Here's the question: at which pressure does the lattice parameter a of Si2C3 (R3m) reach 2.764 Å, to within 0.002 Å? We answer it with r2SCAN calculations in VASP. Before guessing, remember that the setting can only be 0, 3, 6, 9 and 12 GPa, because those are the runs we are able to do.

Starting with 0 GPa, the result is 2.813 Å. With the value too high, and given that pressure usually shortens the lattice parameters, the next setting to try is 6 GPa. It gives 2.788 Å. If the change were linear, the target would be at about 11.8 GPa. Nearest to that is 12 GPa, and the run there gives 2.765 Å. That is within the tolerance, so we stop.